## Searching crystals that contain niobium for a given effective hole mass

The task is to find, among 15 crystals that contain niobium, one whose effective hole mass is 1.785 mₑ to within 0.080 mₑ. Each candidate is calculated separately with r2SCAN in GPAW 26.7.0.

The table below lists the minimum direct gap of every candidate, taken from earlier calculations.

```
candidate,structure,minimum direct gap (eV)
TiNbSbO6,P-1,2.6
ScNbO4,I-4m2,2.8
NbCu3Te2S2,Cmm2,1.6
Na2TaNbSe6,R3,1.0
NbCu3Se4,I-42m,0.5
NbAlPb2O6,Pmm2,1.9
NaNbN2,R-3m,1.6
RbNbN2,R-3m,1.6
Nb2Pb4O9,P-3m1,2.9
YNbO4,P-4m2,2.6
NbCu3S2O2,Cmm2,1.8
YNbNi2Sn2,R3m,1.0
YNbO4,Cmmm,2.9
YNbO4,P2/c,4.2
YNbO4,P2_1,3.6
```

Among crystals that contain niobium, a larger minimum direct gap mostly goes with a larger effective hole mass, according to earlier results. We use this to choose the next candidate.

Our first choice is RbNbN2, and its effective hole mass is 0.337 mₑ. The result is below the target. We therefore turn to a crystal with a larger minimum direct gap, namely YNbO4 (P2_1) (3.6 eV), and obtain 1.839 mₑ. This is the crystal we were looking for, so the search ends here.